Goal for Al3CoCu (I4mm): find the biaxial strain in the (001) plane that gives an in-plane stress of -1.49 GPa, to within 0.07 GPa. Runs are done in CP2K at the PBE level. Calculations are limited to -2, -1, +1 and +2 %.

The first setting tried is -1 %, which gives -1.26 GPa. Current value too high. As more stretching needs more tensile stress, -2 % is the setting to try now. It gives -1.63 GPa. Neither -2 % nor -1 % comes within the tolerance, though -1.49 GPa lies between their results and no setting lies between them. Nearest: -2 %, with -1.63 GPa. Drawing a straight line between the results gives about -1.6 %.